It was to be determined which of 11 crystals with the rock-salt structure has a Young's modulus of 179 GPa within 6 GPa. Candidates were calculated one after the other using VASP 6.6.1 at the PBEsol level. The candidates are listed below together with their mean nearest-neighbour distance, taken from earlier calculations.

```
candidate	mean nearest-neighbour distance (Å)
KF	2.655
LaN	2.624
KI	3.507
KCl	3.124
SiSn	2.790
SrSe	3.102
YTe	3.041
YAs	2.876
KBr	3.277
PbTe	3.221
CeO	2.457
```

Earlier results for crystals with the rock-salt structure show that those with a larger mean nearest-neighbour distance mostly have a lower Young's modulus. This is used to guide the choice of candidates.

The calculations began with YTe, whose Young's modulus came out as 67 GPa. Since the last result was too low, a candidate with a smaller mean nearest-neighbour distance was taken. For CeO (2.457 Å), 224 GPa was obtained. A linear estimate from the last two results placed the target at a mean nearest-neighbour distance of about 2.624 Å. The nearest candidate left was LaN (2.624 Å), which gave 176 GPa. This crystal meets the tolerance and is recorded as the result of the search, which required three runs.